To locate the strain along [110] under uniaxial stress that brings the mean nearest-neighbour distance of In5As4P (I-4m2) to 2.626 Å (tolerance 0.001 Å), we carried out a series of r2SCAN calculations with VASP 6.6.1. Calculations are available only at the following settings: -1.5, 0, +1.5 and +3 %.

The first run, at 0 %, gives 2.622 Å.

It is known that stretching a crystal usually moves its atoms apart. As the value so far was too low, the search moved to +3 %, where the result was 2.631 Å.

From a linear estimate based on the last two runs, the target should be reached near +1.3 %. The run at +1.5 %, the nearest available setting, gives 2.626 Å.

With the target of 2.626 Å reproduced within the tolerance, the search is complete.